One candidate at a time, r2SCAN calculations in GPAW 26.7.0 give the minimum direct gap of 11 crystals that contain yttrium, with the aim of reaching 2.29 eV within 0.10 eV. Values of the formation energy for all candidates come from earlier calculations and are shown here.

\begin{tabular}{lrr}
\hline
candidate & structure & formation energy (eV/atom) \\
\hline
Y4HfTi3O14 & R-3m & -3.70 \\
YAlP2 & P3m1 & -0.89 \\
YSc2InN4 & Cmmm & -1.50 \\
YN & P6\_3/mmc & -1.88 \\
YScInN3 & Pm & -1.31 \\
Y2Sc3AlN6 & Cm & -1.83 \\
Y3Sc2InN6 & P2/m & -1.64 \\
YNbO4 & Cmmm & -3.31 \\
Y2O3 & Ia-3 & -3.90 \\
CsNaYTlCl6 & F-43m & -2.22 \\
LuY2ScO6 & I-42m & -3.17 \\
\hline
\end{tabular}

Since earlier results for crystals that contain yttrium show that those with a higher formation energy mostly have a smaller minimum direct gap, the formation energy of each candidate offered a guide to where its minimum direct gap would lie.

1. Y2Sc3AlN6 is calculated first. Its minimum direct gap is 0.91 eV.
2. The result is too low. Turning to a lower formation energy, the next candidate is LuY2ScO6 (−3.17 eV/atom), which gives 2.28 eV.

This crystal is the one that was looked for, and the search ends after two runs.